The in-plane stress of SnSiO4 (Cmmm) as a function of biaxial strain in the (001) plane

For SnSiO4 (Cmmm), we search for the biaxial strain in the (001) plane that gives an in-plane stress of −7.8 GPa within 0.8 GPa. The runs use SevenNet-0 in SevenNet 0.13.0. Calculations are available only at -2, -1, +1 and +2 %.

The search begins at +1 %, with a result of 3.8 GPa. So far the value is too high. The next setting is −2 %, chosen because more stretching needs more tensile stress. It gives −8.1 GPa. The target is reached within the tolerance. In total, two runs were made.